The strain along [010] under uniaxial stress is varied until the minimum direct gap of Ca2Si (Pnma) lies within 0.010 eV of 0.754 eV. The minimum direct gap is obtained with HSE06@PBE in GPAW. The structures were not relaxed with the method used here but with PBEsol. Only the settings -3, -2, -1 and 0 % are available for calculation.

Run 1 is at 0 % and gives 0.676 eV. At the starting setting, which lies at one end of the range, the value came out too low. All remaining candidates lie on one side of this setting. Of these, -2 % was run next. Its result is 0.825 eV. The last two runs, joined by a straight line, point to about -1.0 %. The closest available setting, -1 %, gives 0.751 eV. The target is met within the tolerance. The search ends with this run.